Finding a crystal with the wanted longitudinal speed of sound among crystals of space group Cm

This page records a search among 16 crystals of space group Cm for a longitudinal speed of sound of 5.2 km/s (tolerance 0.2 km/s). Calculations were done one by one with PET-OMAD-S in UPET 0.3.1.

The table below gives the volume per atom of each candidate, taken from earlier calculations.

```json
[
  {"candidate": "AlGaIn2SbAs3", "volume per atom (Å³)": 26.954},
  {"candidate": "AlGa6As5N2", "volume per atom (Å³)": 18.754},
  {"candidate": "Cd4TeSe2S", "volume per atom (Å³)": 28.617},
  {"candidate": "NaSiGeN3", "volume per atom (Å³)": 11.412},
  {"candidate": "Zr2Hf2CN3", "volume per atom (Å³)": 11.798},
  {"candidate": "Cd4Ge4As3P5", "volume per atom (Å³)": 23.797},
  {"candidate": "In8AsP7", "volume per atom (Å³)": 25.853},
  {"candidate": "AlGa2InSb4", "volume per atom (Å³)": 30.123},
  {"candidate": "Si3GeSnC3", "volume per atom (Å³)": 13.772},
  {"candidate": "Mg6Se5S", "volume per atom (Å³)": 25.516},
  {"candidate": "Ge7Sn3C2", "volume per atom (Å³)": 21.154},
  {"candidate": "Ga6Sb5As", "volume per atom (Å³)": 27.476},
  {"candidate": "Cd3Pb9Te6SeS5", "volume per atom (Å³)": 28.048},
  {"candidate": "SiGe11", "volume per atom (Å³)": 22.516},
  {"candidate": "YAlGaInN4", "volume per atom (Å³)": 13.726},
  {"candidate": "CaMgMo2N6", "volume per atom (Å³)": 13.829}
]
```

For crystals of space group Cm, earlier results point to a pattern: a larger volume per atom usually comes with a lower longitudinal speed of sound. That is what I went by here.

For YAlGaInN4, the first one I calculated, the longitudinal speed of sound is 6.1 km/s. Too high. I moved to AlGa6As5N2, whose volume per atom is larger at 18.754 Å³, and got 5.1 km/s. That is close enough to 5.2 km/s, so the search ends with this crystal.